The strain along [11-20] under uniaxial stress at which the Fermi velocity of ZrVC2 (R-3m) reaches 4.209 ×10⁵ m/s, within 0.006 ×10⁵ m/s, was sought by calculations at the r2SCAN level with VASP. Prior to these calculations, the structures were relaxed with PBE. For this search, computations are limited to the settings -3.6, -2.4, -1.2 and 0 %.

At -2.4 %, a value of 4.196 ×10⁵ m/s was obtained in the first run. The first value lies below the target. To establish which way to proceed, a second run was carried out at -1.2 %. The result was 4.172 ×10⁵ m/s. A straight line through the last two runs reaches the target at about -3.0 %. The nearest available setting, -3.6 %, was used next and gave 4.226 ×10⁵ m/s. No setting reaches the target within the tolerance. The target of 4.209 ×10⁵ m/s lies between the results for the neighbouring settings -3.6 % and -2.4 %, but neither result is close enough. The closest is obtained with -2.4 %, at 4.196 ×10⁵ m/s. A straight line between the two results reaches the target at about -2.9 %.